Among 12 crystals that contain zirconium, one with a bulk modulus of 125 GPa, within 6 GPa, is sought. Calculations use PET-OMat-S in UPET, for one candidate at a time. The table below gives the formation energy of every candidate. These values come from earlier calculations.

| candidate | structure | formation energy (eV/atom) |
|---|---|---|
| Zr2NiPtGe2 | P-4m2 | -0.875 |
| Zr3CN2 | C2/m | -1.558 |
| ZrHfAlPd | F-43m | -0.211 |
| Zr2MnAl | Heusler | -0.204 |
| Zr4Si7Ge | C2 | -0.551 |
| Zr3Hf5Si8 | C2 | -0.862 |
| ZrRu2Si2 | I4/mmm | -0.765 |
| ZrTaCo4Si4 | Cmmm | -0.647 |
| ZrHfTaN3 | P-3m1 | -1.528 |
| ZrTi3Si4 | Pm | -0.791 |
| Zr3VB4 | Pm | -0.672 |
| Zr2HfTaNb2N6 | P3m1 | -1.384 |

Earlier work on crystals that contain zirconium shows a trend. A higher formation energy mostly comes with a lower bulk modulus. The next candidate is chosen with this in mind.

The first candidate is Zr2NiPtGe2. Its bulk modulus comes out at 140 GPa.

Too high. The next candidate should have a higher formation energy. ZrTi3Si4, at -0.791 eV/atom, gives 142 GPa.

The calculation for ZrTi3Si4 moved away from the target. So the rule based on the formation energy does not always hold. The search proceeds. Since the result is too high, ZrTaCo4Si4 comes next. Its formation energy of -0.647 eV/atom is higher. The calculation gives 188 GPa.

For ZrTaCo4Si4, the value moved away from the target, contrary to the rule of thumb. The formation energy alone does not decide the result. We continue. Since the result is too high, Zr2MnAl comes next. Its formation energy of -0.204 eV/atom is higher. The calculation gives 125 GPa.

The crystal matches the target within the tolerance. The search ends.